# Search among crystals of four elements for a set band gap

Among 13 crystals of four elements, one with a band gap of 2.62 eV (tolerance 0.07 eV) is sought. The band gap is calculated candidate by candidate using PBE+D3(BJ) in Quantum ESPRESSO. The geometries come from an earlier relaxation with PBEsol.

The table below gives the known mean atomic mass of every candidate.

```
candidate    structure  mean atomic mass (u)
Al2InAsP2        I-4m2                 50.94
Cu6Te2Se3S        P3m1                 75.45
Al2In2As3P        Pmm2                 67.42
LaCuC2O6           R-3                 32.25
Cs2AuSbBr6      P4/mmm                106.40
Al2CuAgSe4         I-4                 67.66
GaIn3As2N2        P3m1                 74.01
AlGaIn2Sb4         R3m                101.67
GaIn3Sb2P2        Cmm2                 89.96
SiGeSn2O8          I-4                 38.84
SrCaSbI         P4/mmm                 94.09
RbNaH2O2            Pm                 23.75
Mg2Cd4Se3S3       P3m1                 69.28
```

In earlier results for crystals of four elements, those with a higher mean atomic mass have mostly had a smaller band gap. This trend, which holds for crystals of four elements, is used to guide the choice.

Al2In2As3P is tried first and gives 0.90 eV. Too low, so RbNaH2O2 is chosen next for its lower mean atomic mass of 23.75 u. Its result is 2.66 eV. With this result the crystal sought has been found, and the search ends.